**Finding the pressure at which Ba2ZrTiO6 (P4/mmm) reaches a target band gap**

This section seeks the pressure that brings the band gap of Ba2ZrTiO6 (P4/mmm) to 1.772 eV, within 0.007 eV. The calculations are done with PBE in VASP. Within this work, runs are possible at 0, 2.5, 5 and 10 GPa and at no other settings.

With 10 GPa as the first setting, the result is 1.889 eV. A value that is too high at an end of the range leaves just one direction to go. So the search moves to 2.5 GPa. This run gives 1.795 eV. According to a linear estimate from the last two runs, the target lies near 0.7 GPa. The closest available setting, 0 GPa, gives 1.760 eV. No setting reaches the target. The neighbouring settings 0 GPa and 2.5 GPa give results on either side of 1.772 eV, but neither lies within the tolerance. The closer of the two is 0 GPa, with 1.760 eV. A straight line between the two results reaches the target at about 0.9 GPa.

In the table below, the runs described above appear in the order in which they were carried out.

| pressure (GPa) | band gap (eV) |
|---|---|
| 10 | 1.889 |
| 2.5 | 1.795 |
| 0 | 1.760 |